### Screening films that contain scandium by ionisation energy

Among 9 films that contain scandium, we look for one with an ionisation energy of 4.0 eV ± 0.1 eV. Candidates are calculated one by one with HSEsol in the unnamed plane-wave code. The crystal structures were relaxed beforehand with PBEsol. Each candidate's band gap, as found in earlier calculations, is given in the table.

| candidate | crystal structure | film | band gap (eV) |
|---|---|---|---|
| ScZnAlO4(11-20) | R3m | 8.0 Å | 4.7 |
| NaLi2Sc3N3Cl3(010) | Cm | 15.0 Å | 3.9 |
| YSc2InN4(100) | I-4m2 | 11.6 Å | 1.9 |
| YSc2In2N5(100) | C2/m | 18.7 Å | 0.2 |
| YScN2(010) | C2/m | 6.6 Å | 1.9 |
| BaScIO2(100) | Cmcm | 6.0 Å | 3.4 |
| CuScO2(11-20) | P6_3/mmc | 8.0 Å | 3.4 |
| Sc4InN5(100) | C2/m | 13.8 Å | 0.5 |
| YSc2N3(001) | Immm | 9.8 Å | 1.0 |

Since earlier results for films that contain scandium mostly pair a larger band gap with a higher ionisation energy, the search is guided by the band gap. First candidate: NaLi2Sc3N3Cl3(010), with 5.6 eV. To lower the result, the next crystal has a smaller band gap: YSc2InN4(100), 1.9 eV, giving 4.3 eV. The last two results give a linear estimate of about 1.4 eV for the band gap. Among the rest, YSc2N3(001) (1.0 eV) is nearest. It gives 4.2 eV. Too high, so next a crystal with a smaller band gap: Sc4InN5(100), at 0.5 eV. It gives 3.7 eV. After four runs, the search ends without a match. The results so far and the rule that guided the search put the wanted band gap between 0.5 eV and 1.0 eV, but no untried candidate falls in that range. The closest result was that of YSc2N3(001), at 4.2 eV.